### Search among crystals that contain sulfur by minimum direct gap

Calculations with WC in Quantum ESPRESSO 7.5, done for one candidate at a time, are used to find which of 10 crystals that contain sulfur has a minimum direct gap of 3.041 eV, within 0.090 eV. All calculations use structures relaxed beforehand with PBE.

The mean atomic mass, already known, is listed for each candidate below.

```
candidate  structure  mean atomic mass (u)
Cd7SeS6          R3m                 75.59
SnPbTeS           Cm                121.39
Na2ZnS2       P2_1/c                 35.10
LiGaS2         I-42d                 35.20
CdSO4         Pmn2_1                 34.74
Pb3SeS2       I4/mmm                127.45
Ga2S3             Cc                 47.13
TlReS4      I4_1/amd                 86.47
CdPb2S3        P-3m1                103.83
Mg2TeS          P3m1                 52.07
```

Among crystals that contain sulfur, a higher mean atomic mass has mostly gone with a smaller minimum direct gap in earlier results, and the search uses this as a guide.

The first candidate is CdPb2S3, with a minimum direct gap of 0.575 eV. Too low. Moving to a lower mean atomic mass, the next choice is CdSO4 (34.74 u), which yields 3.092 eV. Since the result falls within the tolerance of the target, this crystal is the answer and the search ends.